At which biaxial strain in its plane does the minimum direct gap of W2MoTe2Se3S (single layer) reach 1.300 eV, to within 0.010 eV? Calculations with PBE in GPAW 26.7.0 are used to find out. Runs are possible at -1.5, -0.75, 0, +0.75 and +1.5 % and at no other settings.

A first calculation at -0.75 % yields 1.429 eV. That is too high, and one run does not show which way to go, so a second run is made at -1.5 %. It gives 1.470 eV.

The last two points, joined by a straight line, reach the target at about +1.61 %. The closest available setting, +1.5 %, gives 1.229 eV. A linear estimate from the last two runs puts the target at roughly +0.62 %. We therefore run at +0.75 %, the closest available setting, and obtain 1.296 eV. The result falls within the tolerance, so no further runs are needed. In all, four runs were made.